I tried to determine the strain along [0001] under uniaxial stress at which ZnO (wurtzite) reaches a uniaxial stress of -1.5 GPa, allowing a deviation of 0.3 GPa. All runs were done with PBE in VASP. My calculations are limited to the settings -2, -1, +1 and +2 %.

My first run, at +2 %, gave 3.0 GPa. Because more stretching needs more tensile stress, and my value was too high, I tried +1 % next and obtained 1.4 GPa. From a linear estimate based on the last two runs, the target should be at about -0.8 %. I ran the closest available setting, -1 %, and got -1.3 GPa. That is close enough to the target of -1.5 GPa, and the search ended after three runs.

I have collected every run in the following table, keeping the order in which they were done.

```
strain (%)  uniaxial stress (GPa)
2                             3.0
1                             1.4
-1                           -1.3
```